# A target volume per atom among crystals of four elements

Which of 14 crystals of four elements has a volume per atom of 22.816 Å³, within 0.700 Å³? Calculations with optB88-vdW in SIESTA are run for one candidate at a time.

The table below lists the candidates together with their mean atomic mass, which is already known.

| candidate | structure | mean atomic mass (u) |
|---|---|---|
| K4Li2AsP | Amm2 | 34.5 |
| Hf3AsPS3 | P-6 | 92.2 |
| Mg5TeSe2S2 | I-4m2 | 47.1 |
| Li2TaNbO6 | R3 | 38.4 |
| Mg4SiPbO8 | F-43m | 32.9 |
| V2Fe2BiAs | P-4m2 | 82.9 |
| AlInAsN | Pmm2 | 57.7 |
| NbMoTeSe3 | P3m1 | 92.2 |
| ScTi2CuO6 | I-42m | 30.0 |
| CaRu2PbO6 | I-42m | 54.5 |
| ZrHfTi2O8 | I-4 | 41.1 |
| AlInSbAs | Pmm2 | 84.6 |
| CaCdBiF | P4/nmm | 95.1 |
| Bi4TeSe2S3 | P2/m | 121.8 |

Earlier results for crystals of four elements show that a higher mean atomic mass mostly goes with a larger volume per atom. This trend guides the choice of candidates. Mg4SiPbO8 is calculated first. The result is 11.200 Å³. The target lies above this value. The next crystal should have a higher mean atomic mass, and V2Fe2BiAs, at 82.9 u, is chosen. Its result is 15.748 Å³. The value falls short of the target, so the search moves to a higher mean atomic mass. The next candidate, Bi4TeSe2S3, has 121.8 u. It yields 29.109 Å³. A linear estimate from the last two results places the target near a mean atomic mass of 103.5 u. The closest remaining candidate is CaCdBiF, at 95.1 u. Its result is 22.643 Å³. This crystal meets the target of 22.816 Å³ within the tolerance. Four runs were needed in total.